Finding the share of Cl replaced by Br that gives YTaCl8 (P2) its wanted density

This search asks at which share of Cl replaced by Br YTaCl8 (P2) reaches a density of 3.3 g/cm³, within 0.1 g/cm³. VASP 6.6.1 with PBE+D3(BJ) supplies the values. Only the settings 0, 37.5, 50, 87.5 and 100 % are available for a run, and the search stays within them.

The first run, at 87.5 %, gives 4.5 g/cm³. We need a second point, because the value is too high and one run does not show the way. At 50 % we get 4.0 g/cm³.

Still not far enough, so the search moves further to 37.5 %, which gives 3.8 g/cm³. A linear estimate gives about 6 %. Since 0 % is the nearest available setting, we run it and get 3.3 g/cm³. The search ends here, since the result matches 3.3 g/cm³ within the tolerance.